**Dependence of the minimum direct gap of HC2 (P2_1/c) on pressure**

Calculations with SCC-DFTB+LJ, performed in DFTB+, were used to establish at which pressure the minimum direct gap of HC2 (P2_1/c) came to 2.668 eV within a tolerance of 0.006 eV. Structural relaxation had been carried out separately, with r2SCAN+D3(BJ), prior to these calculations. Runs were possible only at the following settings: 0, 1, 2 and 3 GPa.

At 0 GPa, the initial calculation yielded 2.783 eV. Because the opening run sat at an extreme of the range and its result exceeded the target, the search continued from the one side left open. Setting 1 GPa was tried next and yielded 2.736 eV. A linear estimate put the target at approximately 2.4 GPa. The closest setting that could be used was 2 GPa, where the result was 2.700 eV. A linear estimate from the last two runs placed the target near 2.9 GPa. The run was made at the closest available setting, 3 GPa, and gave 2.671 eV. As this was within the tolerance, the search stopped at that point.

All runs from the preceding account are collected in the table below, in chronological order.

```
pressure (GPa),minimum direct gap (eV)
0,2.783
1,2.736
2,2.700
3,2.671
```